The task: find the share of O replaced by S at which LaCO (C2/m) has a refractive index of 2.278, give or take 0.020. Each trial is a PBEsol calculation run in the unnamed code. Only the settings 0, 25, 50, 75 and 100 % are open to us, so we work with these.

We start at 0 %. The result is 2.186.

We began at one end of the range and got a value below the target. The search can only continue in one direction now. Trying 25 % gives 2.278.

This is within the tolerance, so the search ends here.